Finding the pressure that gives CuSbSe2 (R3m) a chosen Fermi velocity

Our question: at what pressure does the Fermi velocity of CuSbSe2 (R3m) reach 3.62 ×10⁵ m/s, within 0.03 ×10⁵ m/s? We answer it with PBE calculations in VASP. The available settings are 0, 0.5, 1 and 2 GPa. No values in between can be computed here.

We begin with a run at 0 GPa. It returns 3.41 ×10⁵ m/s.
The first run sat at the edge of the available settings. Its result was too low, so every remaining candidate lies on one side. We try 1 GPa and get 3.80 ×10⁵ m/s.
A linear estimate gives about 0.54 GPa. We pick 0.5 GPa, the closest available setting. The run gives 3.62 ×10⁵ m/s.
The result lies within the tolerance. The search is over after three runs.